The share of Nb replaced by Ta at which the lattice parameter c of NbGaO4 (I-4m2) equals 9.9399 Å within 0.0008 Å is sought. Calculations are carried out with r2SCAN in the unnamed code. Runs are possible at the following settings only: 0, 25, 50, 75 and 100 %.

The initial setting is 0 %, for which the calculation gives 9.9541 Å. Because the first run was placed at the end of the available range and its value was too high, the search is restricted to the settings on one side. The next run uses 25 %, and 9.9482 Å is obtained. A linear estimate places the target at about 60 %. Since 50 % is the nearest setting available, the next run is made there, with a result of 9.9427 Å. Since the last change brought the value closer but not yet to the target, a run at 75 %, beyond the previous setting, is carried out and yields 9.9403 Å. This is within the tolerance around the target of 9.9399 Å, and the search is ended after four runs.